Which of the 13 crystals of two elements has a Debye temperature of 377.8 K, within 10.0 K, is found by calculating candidates in turn with PET-MAD-S 1.6 in UPET 0.3.1. Previous calculations provide the mean nearest-neighbour distance of all candidates. They are collected in the following table.

| candidate | structure | mean nearest-neighbour distance (Å) |
|---|---|---|
| LiCl | rock salt | 2.5601 |
| TiAg3 | Imm2 | 2.7965 |
| Al2Pd | antifluorite | 2.5620 |
| W4Mo3 | Fmm2 | 2.7386 |
| Si3Ge5 | P-43m | 2.4125 |
| LaMg | CsCl type | 3.4487 |
| CaSe | rock salt | 2.9718 |
| ThSc | P4/mmm | 3.4089 |
| AlMo3 | P4/mmm | 2.7032 |
| Si11Pb | Cm | 2.3759 |
| TiRu | CsCl type | 2.6618 |
| AlMo3 | Immm | 2.6482 |
| GaS | rock salt | 2.5990 |

Within crystals of two elements, earlier results show that candidates with a larger mean nearest-neighbour distance mostly have a lower Debye temperature. The next candidate is chosen accordingly.

The first candidate is Al2Pd. Its Debye temperature comes out at 313.5 K.

The last result is too low, so the next candidate has a smaller mean nearest-neighbour distance: Si11Pb, with 2.3759 Å. It gives 453.0 K.

A straight line through the last two results puts the target at a mean nearest-neighbour distance of about 2.4762 Å. Of the remaining candidates, Si3Ge5 comes nearest (2.4125 Å). It gives 384.1 K.

The result is within the tolerance, so this is the crystal that was looked for.